### Finding a crystal with a chosen shear modulus among crystals of space group P-43m

Using PET-OMat-S in UPET, we work through 11 crystals of space group P-43m, one at a time, in search of a shear modulus of 99.54 GPa within 4.00 GPa. Earlier calculations give the volume per atom of each candidate, as the following table lists.

```
candidate    volume per atom (Å³)
Rb4MoS4                     34.43
Na3CaYSe4                   31.41
InB3N4                       8.17
Na3CaYTe4                   38.89
WSi3C4                      11.32
Mn4Fe7RhSi4                 11.15
Ga3InAs4                    25.26
Ti4PdPt3Ge4                 17.84
Cd3HgSe4                    30.13
Na3CaYS4                    27.53
Al4Sb3As                    28.47
```

The choice follows a trend from earlier results for crystals of space group P-43m: where the volume per atom is larger, the shear modulus is mostly lower. The search starts at Al4Sb3As, whose shear modulus is 30.12 GPa. This is too low, so we turn to a crystal with a smaller volume per atom: WSi3C4, with 11.32 Å³, which gives 99.29 GPa. With this value within the tolerance, the search has found its crystal after two runs.